Runs with PBE in FLEUR were used to locate the thickness of a film with (10-10) faces at which the density of states near the Fermi level of Ti (hcp) equals 1.76 states/eV per atom to within 0.03 states/eV per atom. Calculations can only be done at 5.1, 7.6, 10.2 and 12.7 Å.

The first run, at 5.1 Å, gives 2.11 states/eV per atom. The first result, taken at the outermost setting, exceeded the target. The search can only move one way from there, so 7.6 Å followed, giving 1.77 states/eV per atom. That meets the target within the tolerance, and the search ends there.